# Finding the pressure that gives NiPt (P4/mmm) a target density

Here we search for the pressure that brings the density of NiPt (P4/mmm) to 16.727 g/cm³ within 0.050 g/cm³, using MEAM in LAMMPS. Keep in mind that runs are possible only at 0, 4, 8 and 16 GPa.

The first run, at 4 GPa, gives 16.489 g/cm³.

So far the result is too low. We know that pressure raises the density, and this tells us which side to move to. The next setting is 16 GPa, and it gives 17.216 g/cm³.

Drawing a straight line through the last two points, we expect the target at about 7.9 GPa. At 8 GPa, the nearest setting we can use, the result is 16.745 g/cm³.

That is within the tolerance, and the search ends here.